We search among 10 films with (100) faces for one with an ionisation energy of 6.5 eV. A difference of 0.1 eV is allowed. Each candidate is calculated in turn with r2SCAN+D4 in VASP 6.6.1. We did not relax the structures again. They had been relaxed with PBEsol before. The table shows the band gap for each candidate. These values come from earlier calculations.

| candidate | crystal structure | film | band gap (eV) |
|---|---|---|---|
| In4AsPN2(100) | – | 8 Å, As at the surface | 1.2 |
| Al2O3(100) | C2/m | 11.5 Å | 5.2 |
| In4SbPN2(100) | – | 8 Å, Sb at the surface | 1.3 |
| KCdSb(100) | P4/nmm | 11.9 Å | 0.5 |
| GaIn2Sb3(100) | I-4m2 | 9.0 Å | 0.7 |
| MgZn2S3(100) | I-4m2 | 7.7 Å | 3.3 |
| Mg3H2Cl4(100) | I4/mmm | 14.6 Å | 4.5 |
| GaInSb2(100) | Pmn2_1 | 8.9 Å | 1.2 |
| Ga3As2N(100) | Imm2 | 7.5 Å | 1.6 |
| In2PN(100) | – | 8 Å, P at the surface | 1.1 |

The band gap helps us here. In earlier results for films with (100) faces, crystals with a larger band gap mostly also had a higher ionisation energy.

We begin with GaIn2Sb3(100) and obtain 4.7 eV. The value is below the target. Next comes MgZn2S3(100), whose band gap is larger at 3.3 eV. The result is 6.5 eV. The result is close enough to 6.5 eV, and the search stops here.